We look for the share of Sn replaced by Ge that brings the bulk modulus of Sn (diamond) to 42 GPa, with a tolerance of 2 GPa, using PBE calculations in the unnamed plane-wave code. The runs are restricted to 0, 12.5, 62.5, 87.5 and 100 %, and no other settings can be used.

We start at 87.5 %, which gives 54 GPa. The result is above the target. To find which way to go, we make a second run at 12.5 %, which gives 38 GPa. The target lies between the results at 12.5 % and 87.5 %, so the next run is at 62.5 %, between the two. It gives 48 GPa. Neither 12.5 % nor 62.5 % gives a result within the tolerance, even though the target of 42 GPa lies between them and they are adjacent settings. The closest result is that of 12.5 %, namely 38 GPa, and a linear estimate places the target at about 32 %.